Among 11 crystals that contain ruthenium, we seek an elastic constant C44 of 101.21 GPa, within 3.00 GPa. Each trial is one r2SCAN calculation in the unnamed code. Below, volume per atom for each candidate, taken from earlier calculations.

```
candidate  structure  volume per atom (Å³)
ThRu2Ge2      I4/mmm                  18.2
PaInRu2      Heusler                  18.4
NiRuSi4       P4/mmm                  13.9
Nb2CuRu       P4/mmm                  15.4
CoRuSi4       P4/mmm                  13.6
GaCoCuRu        P4mm                  12.3
NiAgRu2       P4/mmm                  13.6
TiAlRu          I4mm                  14.7
CuRuW2        I4/mmm                  14.2
RuO2            Pa-3                   9.4
Ru2SiGe       P4/mmm                  13.0
```

For crystals that contain ruthenium, earlier results show that those with a larger volume per atom mostly have a lower elastic constant C44, so the choice follows volume per atom.

The first candidate is CuRuW2, with an elastic constant C44 of 147.50 GPa. This is too high, so a crystal with a larger volume per atom comes next: PaInRu2, with a volume per atom of 18.4 Å³. It gives 34.71 GPa. A linear estimate places the target at about 15.9 Å³ in volume per atom. Of the remaining crystals, Nb2CuRu (15.4 Å³) is nearest. Result: 65.32 GPa. Since the value is too low, TiAlRu follows, its volume per atom being smaller at 14.7 Å³. It yields 105.48 GPa. After four runs, the search for 101.21 GPa stops without a match. The results and the search rule require a volume per atom between 14.7 Å³ and 15.4 Å³, and none of the remaining candidates lies in that interval. The nearest value found was 105.48 GPa, for TiAlRu.